Adjusting biaxial strain in the (001) plane to reach a target minimum direct gap in ZnPbO2 (P4/nmm)

Target for this search: a minimum direct gap of 1.523 eV for ZnPbO2 (P4/nmm), within 0.020 eV, set by choosing the biaxial strain in the (001) plane. The runs are done with r2SCAN in GPAW. The crystal structures used here had been relaxed beforehand with PBEsol. At present, the calculations can be carried out at 0, +1, +2 and +3 % only.

The search begins at +3 %, which gives 1.255 eV.

Too low at the extreme setting means the remaining settings are all on one side. The next run uses +2 % and returns 1.385 eV.

Following a linear estimate from the last two results, the target lies near +0.9 %, so the next run is at +1 %. It gives 1.522 eV.

After three runs, +1 % gives 1.522 eV, which is close enough to 1.523 eV.